The task is to find the strain along [11-20] under uniaxial stress at which WMoSe4 (P-3m1) has a minimum direct gap of 1.357 eV, within 0.007 eV, using LDA calculations in GPAW. Before these calculations, the crystal structures had been relaxed with PBE+D3(BJ). Runs are possible at -1.2, 0, +1.2 and +2.4 %, and at no other settings.

The search opens at 0 %, with a result of 1.309 eV. The value is below the target. With a single point the direction is unclear, so the next run is at +1.2 %, giving 1.262 eV. A linear estimate puts the target at about -1.2 %. With -1.2 % as the closest available setting, the calculation returns 1.359 eV. That meets the target within the tolerance, so no further runs are needed.